The target is a product of resistivity and mean free path of 23.1 ×10⁻¹⁶ Ω m² for CoPtO2 (R-3m), with a tolerance of 0.1 ×10⁻¹⁶ Ω m². The setting varied is the biaxial strain in the (0001) plane. Each run uses r2SCAN in the unnamed plane-wave code. The set of possible settings was limited to 0, +1.5, +3 and +4.5 %.

Run one is at +4.5 %, with a result of 23.4 ×10⁻¹⁶ Ω m².

Since the first setting lies at one end of the range, a result that is too high leaves only one side open. The search moves to +3 %. This run gives 23.0 ×10⁻¹⁶ Ω m². The result is within the tolerance. No further runs are needed.